I am searching for the biaxial strain in the (111) plane that brings the density of Fe3Pt (Cu3Au type) to 11.58 g/cm³, within 0.01 g/cm³. Each run is a MACE-MPA-0 calculation in MACE 0.3.16. My runs have to be done at one of -0.5, 0, +0.5 and +1 %.

Run 1 at 0 %: 11.50 g/cm³. The current value is too low, and stretching a crystal usually lowers its density. That points me to −0.5 %, which came out at 11.58 g/cm³. Good enough: the result is within tolerance, and I made two runs in total.